### Locating the biaxial strain in the (001) plane at which FeNi3Pt2 (P4/mmm) attains a given density

The task is to find the biaxial strain in the (001) plane that brings the density of FeNi3Pt2 (P4/mmm) to 14.151 g/cm³ within 0.020 g/cm³. To this end, calculations were performed with PBEsol in VASP. The runs are restricted to -2, -1, 0, +1 and +2 %, and no other settings are available.

The initial run was made at 0 % and produced 14.058 g/cm³.

Because stretching a crystal usually lowers its density, a value that is too low indicates which side of the range to pursue. The run at -2 % was chosen on that basis and yields 14.272 g/cm³.

A straight line through the last two runs reaches the target at about -0.9 %. The nearest available setting is -1 %, which gave 14.157 g/cm³.

This lies within the tolerance of the target, and the search is concluded after three runs.